Calculations with PBE+D3(BJ) in CP2K 2026.2 were used to find the strain along [001] under uniaxial stress at which the transverse strain of Cs2SnI6 (Fm-3m) is 0.81 %, within 0.08 %. There are no runs outside -2, -1, +1 and +2 %, so intermediate settings cannot be checked.

The initial calculation at -1 % gives 0.41 %. The value so far is too low. Since a crystal that is stretched in one direction usually shrinks across it, the next setting to try is -2 %, which gives 0.81 %. That is close enough to 0.81 % to be within the tolerance, so no further runs are needed.